# Screening crystals of two elements by Young's modulus

The question for this part of the work was which of 12 crystals of two elements reaches a Young's modulus of 117.19 GPa, within 3.00 GPa. We answered it with revPBE+D3(BJ) calculations in GPAW, one candidate after another.

As a starting point, the volume per atom of each candidate, obtained in earlier calculations, is given in the table below.

```
candidate	volume per atom (Å³)
AlP (wurtzite)	19.986
InP (wurtzite)	25.189
AlH3 (Fd-3m)	11.157
ZnTe (zinc blende)	27.584
LaHg (CsCl type)	28.620
ZnS (zinc blende)	19.189
BP (wurtzite)	11.295
GaH3 (Fd-3m)	12.557
ZnSe (zinc blende)	22.287
GaP (wurtzite)	20.372
ZnO (zinc blende)	12.100
InAs (rock salt)	22.262
```

Within crystals of two elements, earlier results show the volume per atom and the Young's modulus moving in opposite directions for the most part, with a larger volume per atom mostly meaning a lower Young's modulus, and this informed the order of the search.

For ZnSe, the first candidate, the Young's modulus turned out to be 70.51 GPa. This is too low, so we turned next to a crystal with a smaller volume per atom, namely AlP, whose volume per atom is 19.986 Å³. It gave 115.18 GPa. With this result the sought crystal had been found, and no further candidates were examined.